## Screening crystals of space group P-3m1 that contain selenium by elastic constant C13

The target was an elastic constant C13 of 9.2 GPa, within 0.5 GPa, among 11 crystals of space group P-3m1 that contain selenium. Calculations used PBE+D3(BJ) in GPAW 26.7.0, one candidate at a time.

The table below records the formation energy of each candidate, taken from earlier calculations.

\begin{tabular}{lr}
\hline
candidate & formation energy (eV/atom) \\
\hline
Hf2Se3S & -1.43 \\
ZrHfSe4 & -1.34 \\
GeSnSe4 & -0.25 \\
GaInSeS & -0.55 \\
Ga2TeSe & -0.42 \\
GeSeS & -0.26 \\
GaInSe2 & -0.50 \\
ZrSnSe4 & -0.86 \\
In2SeS & -0.54 \\
GaInTeSe & -0.35 \\
PtSeS & -0.40 \\
\hline
\end{tabular}

Earlier results for crystals of space group P-3m1 that contain selenium showed that those with a higher formation energy mostly had a higher elastic constant C13. This trend guided the choice of candidates.

1. For ZrSnSe4, the first candidate, the result was 12.4 GPa.
2. Above target, so the search moved to a lower formation energy: ZrHfSe4 (-1.34 eV/atom) gave 9.4 GPa.

It matched 9.2 GPa within the tolerance, which identified it as the crystal looked for. The search took two runs.